Which of 13 crystals that contain arsenic has a bulk modulus of 70.8 GPa within 4.0 GPa is determined by PET-OMAD-S calculations in UPET 0.3.1, one candidate at a time. Earlier calculations provide the volumes per atom below for the candidates.

| candidate | volume per atom (Å³) |
|---|---|
| B3Sb2As (Imm2) | 16.3 |
| GaBAs2 (P-4m2) | 17.8 |
| Ta2AsP (Imm2) | 16.3 |
| AlGaIn2As4 (P3m1) | 25.5 |
| SrCaCd4As4 (C2/m) | 24.3 |
| AlAs (zinc blende) | 22.9 |
| TaNb3BiAsP2 (Pmm2) | 17.7 |
| Al5InAs3P3 (Pm) | 22.4 |
| VInCd2As4 (I-4) | 25.9 |
| InBAsP (Pmm2) | 18.6 |
| Al7InSb2As2P4 (Cm) | 23.6 |
| In3SbAs2 (I-4m2) | 30.3 |
| GaIn3Sb2As2 (P-4m2) | 29.9 |

Earlier results for crystals that contain arsenic show that those with a larger volume per atom mostly have a lower bulk modulus, which guides the choice.

We start with In3SbAs2, which gives 48.0 GPa.

To raise the result, VInCd2As4 is chosen for its smaller volume per atom of 25.9 Å³. It gives 59.7 GPa.

By a straight line through the two latest results, the target lies near a volume per atom of 21.7 Å³. Al5InAs3P3, at 22.4 Å³, is nearest and gives 71.8 GPa.

This lies within tolerance, so this crystal is the one sought.